The task is to pick from 12 crystals that contain germanium the one whose volume per atom is 11.3 Å³, to within 0.6 Å³. Each candidate in turn is calculated with PET-OMAD-S, using UPET. The mean atomic mass is already known for each candidate.

```
candidate   structure  mean atomic mass (u)
Li2WGeO6          R-3                  36.6
Si5Ge2            R3m                  40.8
ZrSiGeN4   I2_12_12_1                  35.4
Ge4TeSeS2        Pmmm                  70.2
GeSn             Amm2                  95.7
V3GeN            Cmcm                  47.9
SiGe2Pb         I-42d                  95.1
Pt6Si2Ge          P-6                 144.4
TiTaGe2          Pmm2                  93.5
Ge2Sn5C3         P3m1                  77.5
Si5Ge6Pb         Pmm2                  65.3
Hg2GeSe4         Aem2                 112.8
```

For crystals that contain germanium, earlier results show that a higher mean atomic mass mostly goes with a larger volume per atom. This guides the choice.

1. Starting with GeSn, we obtain 22.7 Å³.
2. That is too high. So we take a crystal with a lower mean atomic mass: ZrSiGeN4, at 35.4 u. It gives 11.1 Å³.

This crystal fits. No further candidate is needed.